At which share of La replaced by Ca does the volume per atom of La2Sn (P6_3/mmc) come to 31.426 Å³, within 0.090 Å³? We answer this with calculations using PBE in the unnamed plane-wave code. Calculations were possible only at 0, 25, 50, 75 and 100 %.

At 100 %, the first calculation gives 30.372 Å³.

Our first run used the outermost setting there is, and the value it gave is too low. That leaves just one side to explore, so we move on to 50 %, which yields 31.432 Å³.

With this result inside the tolerance, we can stop the search.